Target: a minimum optical phonon frequency of 213.4 cm⁻¹ for SiO2 (rutile), within 0.5 cm⁻¹. Setting to vary: biaxial strain in the (001) plane. Each value is calculated with PBE in VASP 6.6.1. Runs are possible only at -3.6, -2.4, -1.2 and 0 %.

The search begins at 0 %, where the value is 223.0 cm⁻¹. The first run used the setting at one end of the range, and its value came out too high. Only settings on one side remain, so -2.4 % is next. It gives 215.5 cm⁻¹. A straight line through the last two runs reaches the target at about -3.1 %. The nearest available setting is -3.6 %. It gives 213.3 cm⁻¹. This meets the target of 213.4 cm⁻¹. The search took three runs.

The table lists all runs described above, in the order they were made.

```json
[
  {"strain (%)": 0, "min. optical phonon at Γ (cm⁻¹)": 223.0},
  {"strain (%)": -2.4, "min. optical phonon at Γ (cm⁻¹)": 215.5},
  {"strain (%)": -3.6, "min. optical phonon at Γ (cm⁻¹)": 213.3}
]
```